Finding the volume per atom that gives Sn (fcc) a desired pressure

Suppose we need the pressure of Sn (fcc) to be 2.1 GPa, within 0.5 GPa. Calculations with RPBE in VASP 6.6.1 tell us which volume per atom achieves this. Calculations are available only at the following settings: 25.436, 27.747, 28.903, 30.059 and 31.215 Å³.

At 31.215 Å³, the first run gives -2.7 GPa. The value so far is too low. Since a smaller volume means a higher pressure, the next setting to try is 30.059 Å³, which gives -1.6 GPa. From a linear estimate based on the last two runs, the target should be reached near 26.2 Å³. The closest setting we can use is 25.436 Å³, and it yields 7.1 GPa. The last two runs, joined by a straight line, suggest about 28.1 Å³. We therefore try 27.747 Å³, the nearest available setting, which gives 1.8 GPa. The result lies within the tolerance of the target value, so no further runs are needed.